Which of the crystals that contain lithium meets a target density

Here the question is which of 10 crystals that contain lithium reaches a density of 3.47 g/cm³, within 0.10 g/cm³. We answer it by calculating one candidate after another with PBEsol in Quantum ESPRESSO. The known mean atomic mass of the candidates is collected in the following table.

```json
[
  {"candidate": "LiCoSeO (R3m)", "mean atomic mass (u)": 40},
  {"candidate": "NaLiH2 (P4/mmm)", "mean atomic mass (u)": 8},
  {"candidate": "RbLiBrF (R3m)", "mean atomic mass (u)": 48},
  {"candidate": "CsLiTa2O6 (P4/mmm)", "mean atomic mass (u)": 60},
  {"candidate": "Ca4LiB3N6 (Im-3m)", "mean atomic mass (u)": 20},
  {"candidate": "Li8Se3S (Pm-3m)", "mean atomic mass (u)": 27},
  {"candidate": "LiLaW2S8 (I-4)", "mean atomic mass (u)": 64},
  {"candidate": "Li4SeS (P4/mmm)", "mean atomic mass (u)": 23},
  {"candidate": "Li2H2SeO5 (P2_1)", "mean atomic mass (u)": 17},
  {"candidate": "Li2LaAlO4 (C2/m)", "mean atomic mass (u)": 30}
]
```

For crystals that contain lithium, earlier results link a higher mean atomic mass to a higher density in most cases, and the search relies on this link. For the first candidate, Li4SeS, the calculation gives 2.36 g/cm³. Since the value is too low, the search moves to LiCoSeO, whose mean atomic mass is higher at 40 u. Its result is 5.41 g/cm³. From the last two results, a linear estimate places the target at a mean atomic mass of about 29 u. We choose Li2LaAlO4, whose mean atomic mass of 30 u is nearest, and obtain 4.00 g/cm³. A straight line through the last two results puts the target at a mean atomic mass of about 26 u. Of the candidates left, Li8Se3S comes nearest with 27 u, and it gives 2.66 g/cm³. After four runs, the search ends without a match. The results so far and the guiding rule place the wanted crystal at a mean atomic mass between 27 u and 30 u, yet none of the untried candidates falls in that range. The closest result belongs to Li2LaAlO4, at 4.00 g/cm³.